We are looking for a crystal among 13 crystals of three elements whose longitudinal speed of sound is 7.55 km/s, give or take 0.20 km/s. Each candidate is calculated separately with LDA in SIESTA.

For every candidate, the mean atomic mass is known beforehand and listed here.

```
candidate	structure	mean atomic mass (u)
NaLiBr2	P4/mmm	47.43
Tl4SnS4	P-43m	118.27
Pb4TeSe3	Pm-3m	149.16
ZrHfN2	P4/mmm	74.43
SrTiO3	cubic perovskite	36.70
Sc3InN4	Pm-3m	38.21
CaTiO3	cubic perovskite	27.19
BaTiO3	cubic perovskite	46.64
Hg2TeS	P3m1	140.21
YAsO4	I4_1/amd	37.97
SrZrO3	cubic perovskite	45.37
Mg3Te2Se	P3m1	67.85
HgCdTe2	P4/mmm	142.05
```

The choice is guided by what earlier results show for crystals of three elements: where the mean atomic mass is higher, the longitudinal speed of sound is mostly lower.

For Hg2TeS, the first crystal we try, the result is 2.99 km/s.

The value is below the target, so we go to a lower mean atomic mass. NaLiBr2, with 47.43 u, gives 3.82 km/s.

We are below the target. The next crystal, CaTiO3, has a lower mean atomic mass (27.19 u) and gives 9.44 km/s.

A straight line through the last two results puts the target at a mean atomic mass of about 34.00 u. Among the remaining candidates, SrTiO3 comes nearest (36.70 u), and it gives 8.41 km/s.

Drawing a straight line through the last two points, we expect the target near a mean atomic mass of 44.64 u. We pick SrZrO3 (45.37 u), the nearest remaining, and get 7.58 km/s.

This is the crystal we were looking for, so the search stops here.